Searching crystals that contain boron for a target net spin moment per atom

One at a time, 11 crystals that contain boron are calculated with LDA in FLEUR until one reaches a net spin moment per atom of 0.319 μB, within 0.030 μB. The geometries used here were relaxed with PBEsol in an earlier step. From earlier calculations, the candidates have the following densities of states near the Fermi level:

```
candidate	structure	DOS within 0.2 eV of the Fermi level (states/eV per atom)
FeNiB	Ima2	0.839
FeB	Pnma	0.827
Co3PdB2	Fmm2	1.198
MnFeW4B4	P4/m	0.556
MnCoB2	Pmn2_1	0.617
TbNi2B2C	I4/mmm	1.845
FeCoB2	Amm2	0.730
Fe3NiB2	Fmm2	0.997
Nb2MnB2	P4/mbm	0.583
Mn2AlB2	Cmmm	0.644
MnCrB8	C2/m	0.228
```

Among crystals that contain boron, earlier results link a higher density of states near the Fermi level to a larger net spin moment per atom in most cases. The search uses this. First calculated is FeNiB: 0.597 μB. Too high, so the search moves to a lower density of states near the Fermi level and takes MnFeW4B4 (0.556 states/eV per atom), which yields 0.321 μB. This is the crystal the search was looking for.